For C (R-3m), the biaxial strain in the (0001) plane giving a mean nearest-neighbour distance of 1.4083 Å, to within 0.0030 Å, was sought through a series of calculations with rev-vdW-DF2 in VASP. Only the settings -3.6, -2.4, -1.2 and 0 % were open to calculation.

The search began at 0 %, where the calculation gave 1.4235 Å.

−2.4 % was tried next and gave 1.3894 Å. It had been chosen because the value was too high and because stretching a crystal usually moves its atoms apart.

A linear estimate from the last two runs gave about −1.1 %, and the calculation was therefore made at −1.2 %, the nearest setting, yielding 1.4064 Å.

The target of 1.4083 Å was thereby met within the tolerance, and the search ended after three runs.